In this exercise I search 13 crystals with the zinc-blende structure for a band gap of 1.451 eV, within 0.070 eV, calculating one candidate at a time with PBEsol in Quantum ESPRESSO. Before these calculations, I relaxed the crystal structures with a different method, PBE. The mean atomic mass of each candidate is already known and listed below.

```json
[
  {"candidate": "InN", "mean atomic mass (u)": 64.4},
  {"candidate": "GaP", "mean atomic mass (u)": 50.3},
  {"candidate": "RhGe", "mean atomic mass (u)": 87.8},
  {"candidate": "SiPb", "mean atomic mass (u)": 117.6},
  {"candidate": "ZnS", "mean atomic mass (u)": 48.7},
  {"candidate": "AlP", "mean atomic mass (u)": 29.0},
  {"candidate": "GaSb", "mean atomic mass (u)": 95.7},
  {"candidate": "TlAs", "mean atomic mass (u)": 139.7},
  {"candidate": "BSb", "mean atomic mass (u)": 66.3},
  {"candidate": "SiGe", "mean atomic mass (u)": 50.4},
  {"candidate": "SiSn", "mean atomic mass (u)": 73.4},
  {"candidate": "MoC", "mean atomic mass (u)": 54.0},
  {"candidate": "MgTe", "mean atomic mass (u)": 76.0}
]
```

In earlier results for crystals with the zinc-blende structure, the mean atomic mass and the band gap mostly move in opposite directions: a higher mean atomic mass usually means a smaller band gap. I let this guide the search. I begin the search with SiSn and obtain 0.336 eV. The result is below the target. I therefore choose AlP, with a lower mean atomic mass of 29.0 u, and get 1.489 eV. So this crystal is the one I wanted, and I stop here.